The task is to pick, from 12 crystals that contain ruthenium, the one whose formation energy is -0.670 eV/atom within 0.080 eV/atom. We work through the candidates one by one, using SevenNet-0 in SevenNet. The following table collects the mean nearest-neighbour distance of each candidate from earlier calculations.

```
candidate,mean nearest-neighbour distance (Å)
Sr2ZrRuO6 (C2/m),2.1302
BaSrRu2O6 (P4/mmm),2.1655
Pt2Ru3 (I4/mmm),2.7270
Sr2LiRuO6 (I4/m),2.0627
TiRu2MoSi2 (Pmc2_1),2.4667
SrRuO3 (Cmcm),2.1289
AlRu2Mo (P4/mmm),2.6471
Pd4PtRuSi3 (Pm),2.4440
RuPbO3 (I4/mcm),2.1051
Ca2ZrRuO6 (I4/m),2.1031
TiRu3O8 (Immm),1.9746
Sr2ZrRuO6 (I4/m),2.1453
```

When we look at earlier results for crystals that contain ruthenium, a larger mean nearest-neighbour distance tends to go with a higher formation energy. That gives us a sensible way to choose. Our first calculation is for TiRu3O8, with a result of -1.493 eV/atom. To bring the value up toward the target, we try BaSrRu2O6, with a larger mean nearest-neighbour distance of 2.1655 Å. The result is -1.763 eV/atom. With BaSrRu2O6, the search moved away from the target despite the rule of thumb. The mean nearest-neighbour distance does not decide everything, and we continue. Since the value falls short, we look for a larger mean nearest-neighbour distance. TiRu2MoSi2 has 2.4667 Å, and its result is -0.690 eV/atom. This is within the tolerance of the target, so this crystal is the one we were looking for.